Screening crystals of space group P2_1/c for a target transverse speed of sound

Among 8 crystals of space group P2_1/c, one was sought whose transverse speed of sound came to 3.77 km/s, to within 0.08 km/s. The candidates were calculated one by one with PET-OMAD-S, using UPET 0.3.1.

The table below lists the mean nearest-neighbour distance of the candidates, taken from earlier calculations.

| candidate | mean nearest-neighbour distance (Å) |
|---|---|
| MgBeSe4 | 2.4388 |
| HfO2 | 2.0639 |
| MgBeTe4 | 2.6807 |
| Pd2SiGe | 2.4537 |
| Ag2Te | 2.8291 |
| RuP4 | 2.2157 |
| MgBeS4 | 2.1973 |
| FeAsS | 2.2255 |

For crystals of space group P2_1/c, earlier work had found that the transverse speed of sound tended to be lower when the mean nearest-neighbour distance was larger. This served as a guide in choosing candidates.

For FeAsS, the first candidate, the transverse speed of sound was 4.14 km/s. This was too high, so a crystal with a larger mean nearest-neighbour distance was taken next: Pd2SiGe, whose mean nearest-neighbour distance was 2.4537 Å. It gave 2.43 km/s. This was too low, so a crystal with a smaller mean nearest-neighbour distance was taken next: MgBeSe4, whose mean nearest-neighbour distance was 2.4388 Å. It gave 2.87 km/s. The search ended without a match. Taken together with the rule that had guided it, the results indicated that the desired crystal would have its mean nearest-neighbour distance between 2.2255 Å and 2.4388 Å, yet none of the candidates still untried fell within that range. The nearest value obtained was that of FeAsS, at 4.14 km/s.